## Finding a crystal with a given density among crystals of space group C222

The search covers 12 crystals of space group C222, with the goal of a density of 6.760 g/cm³ within 0.400 g/cm³. One candidate at a time is calculated with PBEsol, run in VASP.

The mean atomic mass of each candidate is known beforehand and appears in the table below.

\begin{tabular}{lr}
\hline
candidate & mean atomic mass (u) \\
\hline
Ta4W4SiCN4 & 111 \\
ZrHf2O6 & 60 \\
Hf2TiWO8 & 60 \\
NbV3O8 & 31 \\
NiAgSn8 & 112 \\
Zn3CdP8 & 46 \\
HfTi2GeO8 & 40 \\
Al4Pt2W3 & 117 \\
AlGaIn4As2P4 & 69 \\
MnFe2Ni5 & 58 \\
Si11Ge & 32 \\
Mg3Ag5 & 77 \\
\hline
\end{tabular}

In earlier results for crystals of space group C222, candidates with a higher mean atomic mass have mostly had a higher density. This is used here to narrow the choice.

For Zn3CdP8, the first candidate, the result is 4.072 g/cm³. The value is below the target. The next candidate therefore has a higher mean atomic mass: Mg3Ag5, at 77 u, gives 7.343 g/cm³. A straight line through the last two results puts the target at a mean atomic mass of about 71 u. Of the crystals left, AlGaIn4As2P4 comes nearest (69 u), and it gives 4.702 g/cm³. After three runs, the search ends without a match. The results so far, taken together with the rule that guided the search, indicate that the wanted crystal should have a mean atomic mass between 69 u and 77 u. None of the untried candidates falls in that range, however. The closest result was that of Mg3Ag5, at 7.343 g/cm³.